This search covers 12 single layers. The goal is an electron affinity of 5.7 eV, within 0.1 eV. Candidates are calculated one at a time with PBE in Quantum ESPRESSO 7.5. Earlier calculations give the band gap of every candidate. These values are listed below.

```
candidate     band gap (eV)
Ga3AlN4                2.42
GeSn3O4                2.53
HfTeS                  0.17
MnPtSe2S2              0.44
AlP                    2.30
InCl                   2.78
GeSnSe2S2              0.44
MnBi2Te2Se2            0.62
GaAl3N4                2.78
CoF2                   0.37
Hf3TeSeS4              0.86
Sr3CaCd4Br16           3.20
```

Among single layers, a larger band gap mostly goes with a smaller electron affinity. This is known from earlier results. It guides the choice of candidates.

First comes GeSn3O4. The calculated electron affinity is 2.6 eV. The result is below the target. The next candidate should have a smaller band gap. We take CoF2, whose band gap is 0.37 eV. It gives 5.6 eV. The value agrees with 5.7 eV within the tolerance. So this crystal is the one we wanted.